**Selecting from crystals that contain lithium by formation energy**

Calculations with MACE-MPA-0 in MACE are run on 13 crystals that contain lithium in turn. The aim is a formation energy of -0.54 eV/atom. The tolerance is 0.06 eV/atom. Earlier calculations give the mean nearest-neighbour distance for every candidate. They are listed below.

| candidate | structure | mean nearest-neighbour distance (Å) |
|---|---|---|
| Li2AlRhO4 | P-3m1 | 1.84 |
| Li2VSe2 | P-4m2 | 2.55 |
| KLi3PbO4 | P-1 | 2.07 |
| Na3LiO2 | Ibam | 2.17 |
| Li2MgP | Pnma | 2.54 |
| Li2LuMg | Heusler | 3.07 |
| Li3N | ReO3 type | 1.94 |
| LiAgSb2O6 | R32 | 2.06 |
| Li2Al2SeS3 | C2 | 2.34 |
| SrLi2TaNbO7 | P4/mmm | 2.06 |
| LiPb2IO6 | Fm-3m | 2.12 |
| Li3SbS4 | I-43m | 2.52 |
| Li2SnN2 | P-3m1 | 2.12 |

Earlier results for crystals that contain lithium show that those with a larger mean nearest-neighbour distance mostly have a higher formation energy. This guides the choice of candidates. Na3LiO2 is calculated first. It gives -1.22 eV/atom. This result is too low. The next candidate therefore has a larger mean nearest-neighbour distance. It is Li2MgP, with a mean nearest-neighbour distance of 2.54 Å. Its result is -0.53 eV/atom. Its result matches the target of -0.54 eV/atom within the tolerance. This crystal is the one sought.